**Looking through crystals of space group Pmn2_1 for a given volume per atom**

Of 8 crystals of space group Pmn2_1, I want the one whose volume per atom is 16.8 Å³, within 0.2 Å³. Calculations with PET-OMat-S in UPET are done for one candidate at a time. The mean atomic mass of each candidate is already known and is listed below.

| candidate | mean atomic mass (u) |
|---|---|
| CoNiGe2 | 65.72 |
| PdPtGe2 | 111.69 |
| NiIrGe | 107.85 |
| CoPdSiGe | 66.52 |
| GaBPN | 31.38 |
| VWC | 82.26 |
| ZnGa4Au | 90.21 |
| CoPtSi2 | 77.55 |

For crystals of space group Pmn2_1, those whose mean atomic mass is higher have mostly had a volume per atom that is larger as well, according to earlier results. That guides which candidate comes next.

Starting with NiIrGe, the volume per atom is 13.5 Å³. That is too low, so the next candidate should have a higher mean atomic mass: PdPtGe2, with 111.69 u. It gives 16.8 Å³. The search is complete after two runs, since this crystal is the one that was looked for.